For Al2Pt (antifluorite), the biaxial strain in the (001) plane is varied until the in-plane stress lies within 0.30 GPa of -1.77 GPa. The in-plane stress at each setting is calculated with PET-OMAD-S in UPET 0.3.1. Runs are available only at -2, -1, +1 and +2 %.

At -2 %, the starting point, the result is -2.84 GPa.

Because more stretching needs more tensile stress, a value that is too low calls for a move toward +1 %. That run gives 1.65 GPa.

From the last two runs, a straight line places the target at roughly -1.3 %, so the nearest available setting, -1 %, is run next and gives -1.59 GPa.

The value falls inside the tolerance, and the search ends here.

The following table gives every run in the sequence in which it was carried out.

| strain (%) | in-plane stress (GPa) |
|---|---|
| -2 | -2.84 |
| 1 | 1.65 |
| -1 | -1.59 |